### Dependence of the mean nearest-neighbour distance of NaLiNbSbS6 (R3) on strain along [0001] under uniaxial stress

The question is which strain along [0001] under uniaxial stress brings the mean nearest-neighbour distance of NaLiNbSbS6 (R3) to 2.4873 Å, within 0.0006 Å. It is answered by PET-OMAD-S calculations carried out with UPET 0.3.1. Runs are available at 0, +1.5, +3 and +4.5 % and at no intermediate or further settings.

Starting at +4.5 %, the calculated value is 2.4912 Å. It is known that stretching a crystal usually moves its atoms apart. With the current value too high, this points to +3 % as the next setting. The run gave 2.4874 Å. This is within the tolerance, so the search ends after two runs.